# Adjusting share of Se replaced by S to reach a set lattice parameter c in Mg3ZnSe4 (Cm)

For Mg3ZnSe4 (Cm), the share of Se replaced by S was sought at which the lattice parameter c equalled 7.110 Å to within 0.020 Å. The runs used r2SCAN in VASP 6.6.1. Only the settings 0, 25, 50, 75 and 100 % were available for the runs.

At 0 %, the first run gave 7.208 Å. A value that was too high came from the first run, which had used the setting at the end of the range. The search therefore continued with 50 % on the only side left, and this run gave 7.038 Å. A straight line through the last two runs reached the target at about 29 %. The nearest setting available was 25 %, which gave 7.116 Å. This met the tolerance, and no further runs were needed. In total, three runs were made.